# Which strain along [111] under uniaxial stress gives TaAg3 (Cu3Au type) the density we want?

The task is to find the strain along [111] under uniaxial stress at which TaAg3 (Cu3Au type) has a density of 11.70 g/cm³, within 0.01 g/cm³, using PBE calculations in GPAW. The calculations can only be run at a fixed set of settings: -3, -1.5, 0, +1.5 and +3 %.

The first run, at 0 %, gives 11.61 g/cm³. It is well established that stretching a crystal usually lowers its density. Given that the current value is too low, -1.5 % is the natural next choice, and it yields 11.66 g/cm³.

Drawing a straight line through the last two results points to roughly -2.7 %. The closest setting on offer, -3 %, yields 11.70 g/cm³. That meets the target within the tolerance, so no further runs are needed.